The aim is to find, by calculation with PBEsol in Quantum ESPRESSO, the biaxial strain in the (001) plane for which the mean nearest-neighbour distance of Y2Si2O7 (P2_1/c) equals 1.7344 Å within 0.0005 Å. Calculations are available at -2.25, -1.5, -0.75 and 0 % and at no other settings.

A first calculation is made at 0 % and returns 1.7450 Å. With the current result too high, the next step follows from the fact that stretching a crystal usually moves its atoms apart. That step is -1.5 %, and its value is 1.7377 Å. A linear estimate from the last two results puts the target near -2.18 %. The closest setting that can be used is -2.25 %, where the result is 1.7341 Å. Here the result agrees with the target of 1.7344 Å to within the tolerance, and the search closes after three runs.